Among 13 crystals with the Heusler structure, the workflow searches for one with an elastic constant C11 of 86.04 GPa within 5.00 GPa. The elastic constant C11 is obtained from MACE-MPA-0 calculations in MACE 0.3.16, one candidate at a time.

Previous calculations have determined the mean nearest-neighbour distance of each candidate. These values are collected in the table below.

| candidate | mean nearest-neighbour distance (Å) |
|---|---|
| FePd2Ir | 2.691 |
| Zn2AuPd | 2.707 |
| Mg2AuAs | 2.912 |
| TaAl2Ni | 2.643 |
| HfPt2Sn | 2.883 |
| MnGaNi2 | 2.520 |
| VCd2Rh | 2.833 |
| FeCoNi2 | 2.456 |
| Al2NiW | 2.597 |
| MnCo2Pb | 2.660 |
| ScZn2Ni | 2.683 |
| AlFe2W | 2.527 |
| TiTaCu2 | 2.667 |

Previous results for crystals with the Heusler structure point to a common trend, in which candidates with a larger mean nearest-neighbour distance mostly have a lower elastic constant C11. This trend is used to pick the next candidate.

For the first candidate, Zn2AuPd, the calculation gives 121.89 GPa. The last result exceeds the target, so HfPt2Sn is calculated next, with a larger mean nearest-neighbour distance of 2.883 Å. It gives 169.49 GPa. The calculation for HfPt2Sn did not follow the rule of thumb and moved away from the target. This means the mean nearest-neighbour distance does not account for everything, and further candidates are tried. Since the value is too high, a candidate with a larger mean nearest-neighbour distance is chosen next. This is Mg2AuAs, whose mean nearest-neighbour distance is 2.912 Å, and its result is 84.04 GPa. That meets the target of 86.04 GPa within the tolerance, and the search stops after three runs.